At which pressure does the lattice parameter b of Ba2SrO3 (Cmcm) come to 6.325 Å, within 0.010 Å? I settle this with rigid-ion Morse calculations in LAMMPS 22 Jul 2025. The protocol allows runs at 0, 1.5, 3, 4.5 and 6 GPa and at no other settings.

At 0 GPa, the first calculation yields 6.389 Å. So far the value is too high. It is known that pressure usually shortens the lattice parameters. I therefore choose 1.5 GPa as the next setting and obtain 6.325 Å. This is within the tolerance, so I stop here.